Among 9 crystals that contain germanium, I searched for one with a minimum direct gap of 0.335 eV, within 0.070 eV. The calculations used SCAN in VASP, one candidate per run. The geometries come from an earlier relaxation with r2SCAN+rVV10. That is not the method behind the values here. The mean atomic mass is already known for each candidate. Here it is:

```
candidate,mean atomic mass (u)
GePbSe2 (P4mm),109.4
HfTi2GeO8 (Pmm2),39.6
GeSnSeS (P2_1/m),75.6
GeSnTeS (R3m),87.8
GeSnO2 (P4/nmm),55.8
Ge2As2Te5 (P-3m1),103.7
Ge4TeSe2S (Pm),76.0
ScGeSbS4 (R3m),52.5
GeSnSe2 (P4mm),87.3
```

I went by a trend seen in earlier results for crystals that contain germanium. Those with a higher mean atomic mass mostly have a smaller minimum direct gap. The search began with Ge4TeSe2S. That gives 0.943 eV. The value is too high. Next came GeSnTeS, with a higher mean atomic mass of 87.8 u. That gives 0.464 eV. Too high, so I picked Ge2As2Te5, whose mean atomic mass is higher at 103.7 u. Its result is 0.381 eV. That matches the target of 0.335 eV. The search ends with this crystal, after three runs.